The task is to find the pressure at which ZrTiGe2O6 (I4mm) has a volume per atom of 12.13 Å³, to within 0.09 Å³. The answer is sought through PBEsol calculations in the unnamed plane-wave code. The settings open to calculation are restricted to 0, 5, 10 and 15 GPa.

Starting at 0 GPa, one obtains 13.20 Å³. The search has so far produced a value that is too high. Because pressure lowers the volume per atom, it proceeds to 5 GPa, where the result is 12.39 Å³. Further along in the same direction, at 10 GPa, the result is 11.93 Å³. No available setting meets the target. Settings 5 GPa and 10 GPa are adjacent and bracket 12.13 Å³, yet both miss it by more than the tolerance. The nearer result, 11.93 Å³, comes from 10 GPa, and a straight line between the two results crosses the target at roughly 7.8 GPa.